For W2MoS6O3 (Cmmm) we are looking for the pressure that gives a volume per atom of 22.139 Å³, with a tolerance of 0.030 Å³. The calculations use PBEsol in VASP 6.6.1. The list of possible settings is short: 0, 1, 2 and 3 GPa. Nothing outside that list can be run.

Starting at 0 GPa, we get 22.607 Å³. The result is too high. It helps to recall that pressure lowers the volume per atom. Following that, we try 1 GPa, which gives 22.371 Å³. A straight line through the last two runs reaches the target at about 2.0 GPa. The nearest setting we can use is 2 GPa, and it gives 22.150 Å³. Close enough, so no further runs are needed.

To keep track, this is the full list of runs, in the order they were done.

```
pressure (GPa),volume per atom (Å³)
0,22.607
1,22.371
2,22.150
```